**Target band gap on the k-point mesh among crystals that contain gallium**

The band gap on the k-point mesh was to come to 2.22 eV, within 0.10 eV, for one of 9 crystals that contain gallium. The candidates were calculated singly with PBE+U in VASP. Zero stands for any gap under 0.1 eV.

Each candidate's volume per atom, known from previous calculations, is shown in the table below.

<table>
<tr><th>candidate</th><th>structure</th><th>volume per atom (Å³)</th></tr>
<tr><td>EuAl2Ga2O7</td><td>C2/c</td><td>14.10</td></tr>
<tr><td>Gd3Ga8IrRu2</td><td>Immm</td><td>18.68</td></tr>
<tr><td>Gd2Ga8Fe</td><td>P4/mmm</td><td>18.63</td></tr>
<tr><td>Ba3GaCoO6</td><td>R-3c</td><td>14.75</td></tr>
<tr><td>GaFeAg2F7</td><td>Imma</td><td>14.23</td></tr>
<tr><td>MgGaCoO4</td><td>Imma</td><td>10.25</td></tr>
<tr><td>Gd2GaOs2B2</td><td>C2/c</td><td>16.39</td></tr>
<tr><td>Mg2CrGaO5</td><td>P6_3/mmc</td><td>11.30</td></tr>
<tr><td>EuLuGa2</td><td>Pbcm</td><td>23.89</td></tr>
</table>

Among crystals that contain gallium, earlier results had shown that the band gap on the k-point mesh was mostly smaller where the volume per atom was larger. The candidates were picked with this in mind.

The calculation for Gd3Ga8IrRu2, taken first, gave 0.00 eV. Too low, so the search moved to a smaller volume per atom, choosing MgGaCoO4 at 10.25 Å³. It gave 2.20 eV. The crystal sought had been found, after two runs.